Using the unnamed code with r2SCAN+SOC, we look for the biaxial strain in the (0001) plane at which the density of AlIn3As3N (P3m1) comes to 5.284 g/cm³, to within 0.010 g/cm³. Sampling is restricted to -1.2, 0, +1.2 and +2.4 %, with nothing in between.

The search begins at 0 %, with a result of 5.376 g/cm³.

The value so far is too high. Since stretching a crystal usually lowers its density, the next run moves to +1.2 %, which gives 5.284 g/cm³.

This falls within the tolerance, so the search for 5.284 g/cm³ ends with two runs.